Which of 10 crystals that contain nitrogen has a mean nearest-neighbour distance of 2.3205 Å, within 0.0100 Å? The mean nearest-neighbour distance is calculated for one candidate at a time with r2SCAN in the unnamed code. Each candidate is listed below together with its known mean atomic mass.

```
candidate,structure,mean atomic mass (u)
B2AsN,Cm,28
Ge2SnN4,R3m,46
Lu3N2,R-3m,111
Ga4P3N,P-4m2,48
Al3InN4,Pmmm,31
ZrTi2Mo3N6,P3m1,47
NbVN2,Imm2,43
YSc2N3,P2_1/m,37
TaNbVN3,P-6,61
Nb2Mo3N5,P-6m2,54
```

Earlier results for crystals that contain nitrogen show that those with a higher mean atomic mass mostly also have a larger mean nearest-neighbour distance. This relation guides the choice of the next candidate.

For the first candidate, ZrTi2Mo3N6, the mean nearest-neighbour distance comes out as 2.1423 Å. Since the value falls short of the target, the next candidate has a higher mean atomic mass. This is TaNbVN3 (61 u), which yields 2.0577 Å. TaNbVN3 does not follow the expected trend: its result lies further from the target. This shows that mean atomic mass is not all that counts. The search continues. Since the value falls short of the target, the next candidate has a higher mean atomic mass. This is Lu3N2 (111 u), which yields 2.3274 Å. This crystal therefore meets the requirement, and the search concludes after three runs.